The effective electron mass of crystals that contain niobium and the choice of one crystal to match a target

Out of 8 crystals that contain niobium, the aim was to find one with an effective electron mass of 3.48 mₑ, allowing 0.10 mₑ. Candidates were calculated one after another with SCAN in VASP. The calculations started from structures that had been relaxed with PBE. From earlier calculations, the band gap was available for all candidates, as shown here.

| candidate | structure | band gap (eV) |
|---|---|---|
| NbN | I4_1md | 0.510 |
| LaNbO4 | I4_1/a | 4.541 |
| TaNb3N4 | Pmm2 | 0.579 |
| Y2TaNbO8 | P2 | 3.937 |
| NbV3O10 | Amm2 | 1.881 |
| Lu2TaNbO8 | P2 | 3.945 |
| YNbO4 | P2/c | 3.768 |
| Ta2NbVO10 | Amm2 | 2.153 |

The choice was guided by earlier results for crystals that contain niobium: among them, a larger band gap mostly came with a larger effective electron mass.

The first candidate was NbN, whose effective electron mass came out as 0.50 mₑ. The value lay below the target, so the search moved to a larger band gap. For Lu2TaNbO8, with 3.945 eV, the calculation gave 3.71 mₑ. A straight line through the last two results put the target at a band gap of about 3.699 eV. Of the remaining candidates, YNbO4 came nearest, at 3.768 eV, and gave 2.03 mₑ. The last value fell short of the target, so Y2TaNbO8, with its larger band gap of 3.937 eV, was calculated next, giving 3.53 mₑ. This crystal fell within the tolerance, so the search was complete after four runs.